From a set of 10 crystals of space group R-3, a crystal with an elastic constant C11 of 310.65 GPa is sought, with a tolerance of 10.00 GPa. The elastic constant C11 is computed for one candidate at a time using PET-MAD-S 1.6 in UPET. Values of the mean nearest-neighbour distance from earlier calculations are available for each candidate and are shown in the table below.

| candidate | mean nearest-neighbour distance (Å) |
|---|---|
| Li2MoGeS6 | 2.3938 |
| MgSnO3 | 2.0394 |
| Si | 2.3546 |
| Pt2Bi3Sb | 2.7656 |
| TiZnCl6 | 2.3674 |
| In7CCl12 | 2.5703 |
| MgGeO3 | 1.8957 |
| Cu2WSnO6 | 1.9602 |
| MgTiO3 | 1.9011 |
| NbGaBr6 | 2.6008 |

Earlier results for crystals of space group R-3 show that those with a larger mean nearest-neighbour distance mostly have a lower elastic constant C11. This relation is used to guide the choice of candidates.

MgTiO3 is taken as the first candidate. The calculated elastic constant C11 is 320.90 GPa. As the result is too high, a candidate with a larger mean nearest-neighbour distance is taken next. For Cu2WSnO6 (1.9602 Å), the calculation gives 337.58 GPa. For Cu2WSnO6, the value departs from the target rather than approaching it. This indicates that other factors besides the mean nearest-neighbour distance play a role. The search goes on. Being above the target, this result points to a crystal with a larger mean nearest-neighbour distance. MgSnO3, whose mean nearest-neighbour distance is 2.0394 Å, gives 307.01 GPa. This crystal is therefore the one sought, and the search ends after three runs.